### Matching a desired density of states near the Fermi level within a set of crystals of two elements

The question here is which of 9 crystals of two elements has a density of states near the Fermi level of 0.34 states/eV per atom, to within 0.01 states/eV per atom. I calculated the density of states near the Fermi level of the candidates one after another with SCAN, using VASP 6.6.1. Before these calculations, I had relaxed all structures with rev-vdW-DF2. The table below gives the known mean atomic mass of every candidate.

```
candidate          mean atomic mass (u)
Bi2Te (P4/nmm)                      182
Ta2Te (P4/nmm)                      163
In4Se3 (R-3m)                        99
P2Te (P4/nmm)                        63
ReTe2 (CdI2 type)                   147
Si5Pb3 (P3m1)                        95
ReTe2 (P6_3/mmc)                    147
Al4Se3 (R-3m)                        49
CrS2 (CdI2 type)                     39
```

The choice of candidates was guided by earlier results for crystals of two elements, in which a higher mean atomic mass was mostly accompanied by a higher density of states near the Fermi level. I began with Bi2Te and found a density of states near the Fermi level of 0.58 states/eV per atom. Since the result is above the target, the next candidate was In4Se3, with a lower mean atomic mass of 99 u. This gave 0.41 states/eV per atom. A linear estimate from the last two results places the target near a mean atomic mass of 65 u. The nearest remaining candidate is P2Te, with 63 u, which gave 0.34 states/eV per atom. The crystal thus meets the criterion, and the search was complete after three runs.